The search concerns 9 crystals of four elements, and the goal is a band gap of 3.71 eV, within 0.20 eV. With HSE06@PBE in GPAW 26.7.0, the candidates are calculated one at a time. Before these calculations, all structures were relaxed with PBEsol.

Already available for all candidates is the mean atomic mass, listed in the following table.

```
candidate   structure  mean atomic mass (u)
K2TaNbO6         Amm2                  44.8
TlPbBrCl2        Pmma                 112.5
LiTaSiO5         C2/c                  37.0
MgZnSi2O6          R3                  24.2
Al2Ga2InP5         Pm                  46.3
Zr2SiGeO8        Cmmm                  34.3
LiZnAgS2        I-4m2                  48.9
LiHf2GaO6        Pmm2                  53.0
YTaGe2O6       P4/mmm                  51.1
```

Within crystals of four elements, earlier results show the band gap mostly falling as the mean atomic mass rises, so that a higher mean atomic mass points to a smaller band gap. This guides the selection.

For Al2Ga2InP5, the first candidate, the calculation gives 2.09 eV.

Below the target as it is, this result calls for a crystal with a lower mean atomic mass. The choice falls on Zr2SiGeO8, with 34.3 u, which gives 3.20 eV.

A linear estimate from the two latest results places the target near a mean atomic mass of 28.8 u. Among the remaining candidates, MgZnSi2O6 (24.2 u) is closest, and its result is 6.63 eV.

No further candidate remains whose mean atomic mass lies between 24.2 u and 34.3 u, the range in which the results so far and the rule of the search locate a crystal with 3.71 eV. The best approach to it was made by Zr2SiGeO8, at 3.20 eV, and the search is concluded.